Finding a crystal with a specified lattice parameter a among crystals of space group P3m1 that contain sulfur

The goal is a crystal with a lattice parameter a of 3.90 Å, within 0.02 Å. The candidates are 12 crystals of space group P3m1 that contain sulfur. We compute them one after another with SevenNet-l3i5 in SevenNet. The mean atomic mass is already known for every candidate, as listed below.

| candidate | mean atomic mass (u) |
|---|---|
| Cd5PbSe3S3 | 91.86 |
| Mg2SeS | 39.91 |
| Zn6SeS5 | 52.63 |
| NaGaSO | 35.19 |
| MnZnS2 | 46.11 |
| Hg3TeSeS | 140.07 |
| Pb3TeSeS | 143.37 |
| BaTiS3 | 56.28 |
| Mn4SeS3 | 49.36 |
| Zn3TeSeS | 72.46 |
| Cd6TeSe2S3 | 88.02 |
| MgZnSeS | 50.18 |

Previous results on crystals of space group P3m1 that contain sulfur indicate that the lattice parameter a is mostly larger where the mean atomic mass is higher. The search relies on this trend.

We start with Hg3TeSeS, which gives 4.47 Å. The result is too high. We therefore pick a crystal with a lower mean atomic mass: BaTiS3, at 56.28 u. It gives 4.36 Å. The value lies above the target, so we move to a lower mean atomic mass. NaGaSO has 35.19 u and gives 3.45 Å. By a linear estimate, the target corresponds to a mean atomic mass of about 45.62 u. MnZnS2, at 46.11 u, is the nearest remaining choice. It yields 3.91 Å. It matches 3.90 Å within the tolerance. The search ends after four runs.